Target for CaCl2 (Pnnm): mean nearest-neighbour distance of 2.714 Å, tolerance 0.001 Å. The setting varied is thickness of a film with (010) faces. Calculations use r2SCAN in GPAW. The available settings are 9.6, 12.8, 16 and 19.2 Å, and no others can be run.

The starting run, at 12.8 Å, yields 2.705 Å. The value falls short of the target. A probe at 9.6 Å returns 2.695 Å. Direction reversed. Run at 16 Å returns 2.713 Å. Close enough to the target of 2.714 Å. Search finished.